### Tuning the minimum direct gap of Zr2Fe2AsI (R3m): a search over pressure

The aim is to find the pressure at which the minimum direct gap of Zr2Fe2AsI (R3m) reaches 0.74 eV, to within 0.03 eV. This is determined from calculations with G0W0@PBE in VASP. These calculations start from structures that had already been relaxed with PBE. Runs can be carried out at 0, 2.5, 5 and 10 GPa, and nowhere in between.

The initial calculation, at 2.5 GPa, returns 0.39 eV.

This lies below the target. To establish the direction, a second run is carried out at 0 GPa, which gives 0.24 eV.

On a linear estimate from the two latest runs, the target lies near 8.3 GPa. The nearest setting is 10 GPa, giving 0.74 eV.

This meets the target within the tolerance, so the search is complete after three runs.